**FePt (P4/mmm): finding the biaxial strain in the (001) plane that gives a chosen volume per atom**

The question here is at which biaxial strain in the (001) plane the volume per atom of FePt (P4/mmm) reaches 13.12 Å³, within 0.01 Å³. We answer it with PET-OMat-S calculations in UPET 0.3.1. Only the settings -0.8, 0, +0.8 and +1.6 % were available for the runs.

Starting at 0 %, we obtain 13.01 Å³. With the value too low, the choice of the next setting follows from the fact that stretching a crystal usually gives it more volume. Accordingly, +1.6 % is tried next, and it yields 13.12 Å³. The search is therefore complete after two runs.